The aim is to find the biaxial strain in the (0001) plane that brings the density of KBrO3 (R3m) to 3.04 g/cm³, within a tolerance of 0.01 g/cm³. The calculations are carried out with CHGNet 0.3.0 in the chgnet package. No settings other than -3, -2, -1 and 0 % could be computed in this series.

The series began at 0 %, with a result of 2.98 g/cm³.

The present result is too low, and because stretching a crystal usually lowers its density, the appropriate side of the range is clear. The next run, at −2 %, returned 3.04 g/cm³. The result agrees with the target of 3.04 g/cm³ within the tolerance, so no further runs are needed. The search took two runs.